# Zn2SeS (P6_3mc): setting the mean nearest-neighbour distance with the thickness of a film with (10-10) faces

Using PBEsol in Quantum ESPRESSO, we look for the thickness of a film with (10-10) faces that brings the mean nearest-neighbour distance of Zn2SeS (P6_3mc) to 2.300 Å, with a tolerance of 0.002 Å. The available settings are limited to 6.7, 10.1, 13.4 and 16.8 Å.

The first run, at 16.8 Å, gives 2.318 Å. The value from the first run, made at one end of the range of settings, is too high. The remaining candidates all lie on one side of it. Taking 10.1 Å next, we get 2.299 Å. The result falls within the tolerance, so the search is finished after two runs.